## Screening crystals that contain lanthanum for a target density

Calculations with MACE-MPA-0 in MACE 0.3.16 are used to identify which of 12 crystals that contain lanthanum has a density of 6.126 g/cm³, within 0.100 g/cm³. The candidates are treated one at a time.

The following table gives the mean atomic mass of every candidate, which is known in advance.

```
candidate            mean atomic mass (u)
La5YTa2O14 (C2/m)                   62.24
LaTiAlPbO6 (P4/nmm)                 51.70
LaAuPb (P6_3mc)                    181.03
LaInO3 (Pnma)                       60.35
LaY2AlO6 (Pmn2_1)                   43.97
Sr2LaTaO6 (P4/mmm)                  59.11
La2ScRuO6 (Fm-3m)                   51.98
BaLaPbPO6 (F-43m)                   61.04
La2AlBiO6 (C2/m)                    60.98
La3Al2Ga2Cl (Cm)                    80.70
KLaSn2O6 (Pmm2)                     51.14
La2CdRh2 (P4/mbm)                  119.21
```

The choice is guided by earlier results for crystals that contain lanthanum, in which those with a higher mean atomic mass mostly also have a higher density.

The first candidate is La2CdRh2, whose density comes out as 8.404 g/cm³.

This is too high, so a crystal with a lower mean atomic mass is taken next: La2AlBiO6, whose mean atomic mass is 60.98 u. It gives 7.234 g/cm³.

The result lies above the target. Moving to a lower mean atomic mass, the next candidate is LaY2AlO6, at 43.97 u, and it gives 5.086 g/cm³.

A straight line through the last two results puts the target at a mean atomic mass of about 52.21 u. La2ScRuO6 comes nearest among those left, at 51.98 u. It gives 6.629 g/cm³.

As the value exceeds the target, the next candidate is chosen with a lower mean atomic mass. This is KLaSn2O6 (51.14 u), which yields 6.147 g/cm³.

This crystal is therefore the one sought, and the search ends.